Which of the crystals of space group P2_1/m has the density I want?

The question now is which of 8 crystals of space group P2_1/m has a density of 7.10 g/cm³, to within 0.09 g/cm³. I calculate the density with vdW-DF-C09 in SIESTA 5.4.2, one candidate at a time. I already know the mean atomic mass of all candidates. Here it is:

| candidate | mean atomic mass (u) |
|---|---|
| WSnTeS3 | 87.7 |
| Ag2CO3 | 46.0 |
| ReWTeS3 | 99.0 |
| MoSnO5 | 42.1 |
| WMoTeS3 | 83.9 |
| MoO3 | 36.0 |
| NaClO3 | 21.3 |
| LaYO3 | 55.2 |

Earlier results for crystals of space group P2_1/m show that those with a higher mean atomic mass mostly have a higher density. I use this to guide my choice. Starting with Ag2CO3, I get 6.35 g/cm³. The result is too low. The next candidate should have a higher mean atomic mass, so I take LaYO3, with 55.2 u, and obtain 6.24 g/cm³. The result for LaYO3 moved away from the target, against the rule of thumb, so the mean atomic mass is not all that matters. I carry on with the search. Since the value lies below the target, I choose a crystal with a higher mean atomic mass. This is WMoTeS3 (83.9 u), which gives 7.15 g/cm³. That is within the tolerance, so this is the crystal I was looking for.